Calculations with PBE+D3(BJ) in GPAW were used to find the number of layers at which PtS2 (CdI2 type) has an electron affinity of 4.88 eV, within 0.02 eV. Runs can be performed at 1, 2, 3 and 5 layers, and at no other setting.

We started at 2 layers and obtained 4.76 eV. The value was too low, but one run cannot show the direction. We therefore ran a second calculation at 5 layers and obtained 4.97 eV. With the target between the results at 2 layers and 5 layers, the next run was placed at 3 layers. It yielded 4.87 eV. This meets the tolerance. In total, the search required three runs.